The question is which of 11 crystals that contain germanium has a mean nearest-neighbour distance of 1.524 Å, within 0.030 Å. I answer it by calculating the candidates one after another with r2SCAN in VASP 6.6.1.

The mean atomic mass of each candidate is already known and is listed below.

```
candidate     structure  mean atomic mass (u)
Si7GeC8              Pm                  22.8
Si7Ge              Pmm2                  33.7
Si2GeCO8             C2                  22.4
Si7GeC8           F-43m                  22.8
Ni2HgGe         Heusler                  97.7
Si2GeSnO8          Pmmm                  31.3
Ni2Ir5Si2Ge2       P3m1                 116.4
HfGeO4             Pmmn                  52.5
SiGeAs2O           P2_1                  53.3
Ge2SiN4          spinel                  32.8
ZrSiGe2O6          Amm2                  36.1
```

For crystals that contain germanium, the mean nearest-neighbour distance is mostly larger where the mean atomic mass is higher, according to earlier results. This guided my choice.

First I calculated Ge2SiN4, and the mean nearest-neighbour distance is 1.850 Å.

Since the result is too high, I moved to Si2GeCO8, whose mean atomic mass is lower at 22.4 u. The result is 1.533 Å.

This crystal meets the target of 1.524 Å, and I stopped the search here.